TaNbC (P-3m1): which biaxial strain in the (11-20) plane gives a volume per atom of 14.37 Å³, to within 0.03 Å³? Calculations with PBE in VASP should answer this. Only -1.5, -0.75, 0, +0.75 and +1.5 % can be run, and nothing else is available.

The first calculation, at 0 %, comes out at 14.07 Å³. The result is too low, and stretching a crystal usually gives it more volume. Moved to +1.5 % accordingly, which gives 14.37 Å³. Inside the tolerance, so search finished. Total: two runs.